Finding the pressure that gives AlGaPN (R3m) a target minimum optical phonon frequency

The question is at which pressure the minimum optical phonon frequency of AlGaPN (R3m) reaches 118 cm⁻¹, within 1 cm⁻¹. I approached it with PET-OMat-S calculations in UPET 0.3.1. The available settings are limited to 0, 2.5, 5 and 10 GPa, so the answer has to be taken from among these.

At 10 GPa, the calculation gives 112 cm⁻¹. An extreme setting was used first, and the value it produced is too low. The remaining options are all on one side, so the next run is at 2.5 GPa, with the result 118 cm⁻¹. This agrees with 118 cm⁻¹ within the tolerance, so no further runs are needed.